# Which strain along [111] under uniaxial stress gives the wanted basal-plane lattice thermal conductivity at 300 K for ZnS (zinc blende)

I looked for the strain along [111] under uniaxial stress at which ZnS (zinc blende) has a basal-plane lattice thermal conductivity at 300 K of 45.6 W/(m K), within 0.2 W/(m K). The runs used PET-MAD-S 1.6 in UPET 0.3.1. The calculations can only be done at -1, -0.5, +0.5 and +1 %, so those are the values to pick from.

The starting point was +0.5 %, which gave 43.6 W/(m K). That is too low. One run doesn't tell which way to go, so I ran a second one at +1 %. It gave 42.2 W/(m K). A straight line through the two latest results hits the target near -0.21 %. The nearest setting is -0.5 %, and there the result was 45.5 W/(m K). This lies within the tolerance of the target. The search took three runs.